At which share of Zn replaced by Mg does the mean nearest-neighbour distance of ZnF2 (rutile) reach 1.995 Å, within 0.002 Å? Calculations with PET-MAD-S 1.6+D3(BJ) in UPET answer this. Calculations are available only at 0, 25, 50, 75 and 100 %.

A first calculation at 0 % yields 2.010 Å.

A result that is too high at an extreme setting leaves settings on one side only. The search therefore continued with 25 %. This run gave 1.994 Å. This is within the tolerance, and the search ended.